Goal: a maximum zone-centre phonon frequency without LO shift of 251 cm⁻¹, to within 8 cm⁻¹. The candidates are 10 crystals that contain iodine. PET-OMat-S calculations in UPET 0.3.1 are run for one at a time.

Below is the bulk modulus of each candidate, taken from earlier calculations.

```
candidate                  bulk modulus (GPa)
Cs2Ag2IBr5 (Fmm2)                          11
Na3CrI6 (P-31c)                            12
MgHf2IN3 (P4/mmm)                         114
NaTiIN (R3m)                               59
V2Se8I (I422)                              13
K4SrSe2I2 (P4/mmm)                         11
NaGeI3 (P2_1/m)                             4
LiAuI2 (R3m)                               21
Cu2PI (R-3m)                               61
CsBaI3 (cubic perovskite)                  11
```

The choice is guided by earlier results. In crystals that contain iodine, a higher bulk modulus mostly comes with a higher maximum zone-centre phonon frequency without LO shift.

For Na3CrI6, the first candidate, the calculation gives 215 cm⁻¹. That is too low. So a crystal with a higher bulk modulus comes next: LiAuI2, whose bulk modulus is 21 GPa. It gives 254 cm⁻¹. The result matches 251 cm⁻¹ within the tolerance. The search among the crystals stops here.